**Biaxial strain in the (11-20) plane required for a target volume per atom in HfMoN2 (P-6m2)**

The question considered is which biaxial strain in the (11-20) plane brings the volume per atom of HfMoN2 (P-6m2) to 11.24 Å³, with a tolerance of 0.02 Å³. It is answered by PET-OMat-S calculations in UPET. The search is restricted to the computed settings, namely -1.2, 0, +1.2 and +2.4 %.

The run at 0 %, the first of the series, gives 11.09 Å³. As stretching a crystal usually gives it more volume, and the value obtained so far was too low, the search continued with +2.4 %. The result was 11.41 Å³. A straight line through the last two runs reaches the target at about +1.1 %. The nearest available setting is +1.2 %, which gives 11.25 Å³. This value lies within the tolerance of the target, and the search stops after three runs.